# Matching a target mean nearest-neighbour distance within a set of crystals that contain lutetium

Among 11 crystals that contain lutetium, the goal is a mean nearest-neighbour distance of 2.4689 Å, within 0.0200 Å. Candidates are calculated individually with PET-OMat-S using UPET.

As a guide, the mean atomic mass of all candidates is listed here.

```
candidate  structure  mean atomic mass (u)
La3LuS4        Pm-3m                    90
LaLuO3          Pnma                    72
LaLuCrGa6      F-43m                    87
La5LuO9         P3m1                    68
LuS2          P4/nmm                    80
NaLuO2          R-3m                    57
LuCo5         P6/mmm                    78
LaLuY2O6          Pm                    59
LuMnRh2      Heusler                   109
LaLuIr6B4     P6/mmm                   126
La2LuAlO6         Pm                    58
```

Among crystals that contain lutetium, the earlier results show a trend: a higher mean atomic mass mostly comes with a larger mean nearest-neighbour distance. This tells us where to look.

First up is La5LuO9, and its mean nearest-neighbour distance is 2.3807 Å. The value is below the target. A crystal with a higher mean atomic mass is needed, so I took LuCo5 (mean atomic mass of 78 u), and it gives 2.4818 Å. That is within tolerance, so this crystal is the answer to the search.